Screening crystals of three elements by minimum direct gap

Which of 12 crystals of three elements has a minimum direct gap of 3.8 eV, within 0.1 eV? The minimum direct gap is calculated with r2SCAN in the unnamed code for one candidate at a time.

Earlier calculations give the mean nearest-neighbour distance of each candidate, as listed below.

\begin{tabular}{lrr}
\hline
candidate & structure & mean nearest-neighbour distance (Å) \\
\hline
Y3Sc4N7 & C2/m & 2.27 \\
TaVO5 & P-1 & 1.79 \\
KBiTe2 & R-3m & 3.26 \\
Al5GaP6 & Pmm2 & 2.37 \\
Bi2SO2 & Pnnm & 2.37 \\
MgGeAs2 & I-42d & 2.48 \\
MgWO4 & P2/c & 1.87 \\
ScAlO3 & Pnma & 1.84 \\
HfPtSi & half-Heusler & 2.63 \\
K2GeF6 & P-3m1 & 2.03 \\
Cs2PdC2 & P-3m1 & 2.24 \\
In2ICl & P4/mmm & 3.37 \\
\hline
\end{tabular}

The choice of candidates rests on earlier results for crystals of three elements: in these, a larger mean nearest-neighbour distance usually comes with a smaller minimum direct gap.

The first candidate is Al5GaP6, whose minimum direct gap comes out as 1.9 eV.

To raise the value, a crystal with a smaller mean nearest-neighbour distance is needed. MgWO4, with 1.87 Å, gives 3.9 eV.

This crystal is therefore the one sought, and the search ends.